Which of 11 crystals of four elements has a transverse speed of sound of 4.4 km/s, within 0.1 km/s? Each candidate is calculated in turn. The calculations use MACE-MPA-0 in MACE 0.3.16.

Earlier calculations supply the volume per atom. The table gives it for every candidate.

| candidate | volume per atom (Å³) |
|---|---|
| In3Ag2Au3Pd4 (Imm2) | 17.703 |
| MgSnSeC (Amm2) | 20.874 |
| In4SbAsP2 (P-4m2) | 29.559 |
| TiSn3Te4S4 (C2/m) | 28.463 |
| Ti4VCN4 (R3m) | 9.478 |
| MgSc2GeO6 (P2_1/c) | 10.339 |
| GaIn3Cd2O8 (R-3m) | 13.789 |
| BaZn3Pb2O6 (C2) | 16.729 |
| ZrHfNb2O8 (C222) | 13.884 |
| GaInSbAs (R3m) | 30.179 |
| Mg2Zn3CdO6 (C2) | 12.980 |

The candidates are crystals of four elements. For such crystals of four elements, earlier results link a larger volume per atom with a lower transverse speed of sound in most cases. The choice relies on this link.

A first calculation for Mg2Zn3CdO6 gives 2.8 km/s.

The result is below the target. So a crystal with a smaller volume per atom comes next: Ti4VCN4, at 9.478 Å³. It yields 5.4 km/s.

A straight line through the last two results puts the target at a volume per atom of about 10.825 Å³. Of the remaining candidates, MgSc2GeO6 comes nearest, at 10.339 Å³. It gives 4.4 km/s.

This crystal is the one sought. The search ends.